Finding a crystal with a given effective hole mass among crystals that contain aluminium

Below, 10 crystals that contain aluminium are examined one at a time until one has an effective hole mass within 0.02 mₑ of 0.82 mₑ. Each effective hole mass is calculated with PBEsol in the unnamed plane-wave code.

Earlier calculations give the minimum direct gap for every candidate, as shown in the following table.

| candidate | minimum direct gap (eV) |
|---|---|
| AlGa4As2P3 (R3m) | 1.1 |
| Mg2AlAgTe4 (I-42m) | 1.7 |
| RbKAl2H8 (Cmmm) | 2.3 |
| Al4CdAs4Se (R3m) | 1.4 |
| LuSc2AlO6 (P-6m2) | 3.6 |
| NaAlTe2 (I-42d) | 2.2 |
| Sc2Al2InN5 (C2/m) | 2.0 |
| Al2InB2N5 (R3m) | 1.0 |
| Al7As6P (R3) | 1.9 |
| Al5Sb3As2 (Imm2) | 0.9 |

Among crystals that contain aluminium, a larger minimum direct gap has mostly gone with a larger effective hole mass in earlier results. We use this to pick the next candidate. The first candidate is NaAlTe2, whose effective hole mass comes out at 0.44 mₑ. Too low. Moving to a larger minimum direct gap, the search takes LuSc2AlO6, at 3.6 eV, which returns 1.15 mₑ. Since the result exceeds the target, the next choice is RbKAl2H8, whose minimum direct gap of 2.3 eV is smaller. It yields 0.81 mₑ. So this is the crystal that was looked for, and no further candidates need to be checked.